The electron affinity of films that contain tellurium: a search for a given value

Calculations with PBEsol in Quantum ESPRESSO are performed on one candidate at a time to find which of 11 films that contain tellurium has an electron affinity of 3.72 eV, within 0.04 eV. The band gap of each candidate, known from earlier calculations, is listed in the following table.

| candidate | crystal structure | film | band gap (eV) |
|---|---|---|---|
| Cd3Hg2Te5(100) | I-4m2 | 9.2 Å | 0.93 |
| Zn5TeSeS3(010) | Imm2 | 5.9 Å | 1.36 |
| Sc2GeTe3Se(100) | Imm2 | 8.6 Å | 0.37 |
| InTe(110) | C2/m | 12.4 Å | 0.20 |
| Hg2TeSe(11-20) | R3m | 6.7 Å | 0.65 |
| PbTe(001) | rock salt | 16.1 Å | 0.74 |
| InCuTe2(110) | I-42d | 4.4 Å | 0.92 |
| GaAuTeSe(11-20) | R3m | 4.3 Å | 1.61 |
| PdPtTe2(11-20) | R3m | 4.0 Å | 0.31 |
| GeTe(11-20) | R3m | 4.2 Å | 0.38 |
| Cd3Te2Se(010) | Imm2 | 20.2 Å | 0.86 |

The choice of candidates was guided by earlier results for films that contain tellurium, according to which those with a larger band gap mostly show a smaller electron affinity.

The search is begun with GeTe(11-20), giving 4.08 eV. This result is too high, so a crystal with a larger band gap is taken next: PbTe(001), with a band gap of 0.74 eV. It gives 3.84 eV. A straight-line estimate through the latest two results gives a band gap of about 0.92 eV. Of the candidates not yet calculated, InCuTe2(110) lies nearest, at 0.92 eV, and yields 3.92 eV. The rule of thumb is not borne out by InCuTe2(110), whose result lies further from the target. Factors other than the band gap are evidently involved, and further candidates are calculated. To lower the result, a crystal with a larger band gap is selected: Cd3Hg2Te5(100) (0.93 eV). Its calculation yields 4.17 eV. Contrary to expectation, the calculation of Cd3Hg2Te5(100) moves the result away from the target. The band gap is thus not all that counts, and the search is continued. To lower the result, a crystal with a larger band gap is selected: Zn5TeSeS3(010) (1.36 eV). Its calculation yields 3.75 eV. This crystal is therefore the one that was sought, and the search was concluded after five runs.